Goal: which of 8 crystals that contain hafnium has a phonon-limited hole mobility at 300 K of 117.1 cm²/(V s), within 5.0 cm²/(V s)? Phonon-limited hole mobility at 300 K calculated one candidate at a time, with r2SCAN in VASP. For the mobility, the bands were fitted to HSE06 in VASP, and the electron–phonon couplings come from a GGA in Quantum ESPRESSO.

Known from earlier runs: the effective hole mass of each candidate. See the table.

| candidate | structure | hole mass (mₑ) |
|---|---|---|
| HfRhAs | half-Heusler | 0.2 |
| HfRuTe | half-Heusler | 0.3 |
| HfPdGe | half-Heusler | 0.4 |
| LiHfAlPd | F-43m | 0.6 |
| HfIrSb | half-Heusler | 0.3 |
| HfPdSn | half-Heusler | 0.5 |
| HfGaAu | half-Heusler | 0.7 |
| HfAlAu | half-Heusler | 0.9 |

For crystals that contain hafnium, a larger effective hole mass mostly goes with a lower phonon-limited hole mobility at 300 K. That is from earlier results. We use it to pick the next candidate.

1. HfAlAu first. Result: 40.4 cm²/(V s).
2. Under target, so smaller effective hole mass next. Candidate HfGaAu, effective hole mass 0.7 mₑ. Result: 78.6 cm²/(V s).
3. From the last two results, a straight line points to an effective hole mass of about 0.5 mₑ. Ran HfPdSn (0.5 mₑ): 114.8 cm²/(V s).

This is the crystal we were looking for. The search ends.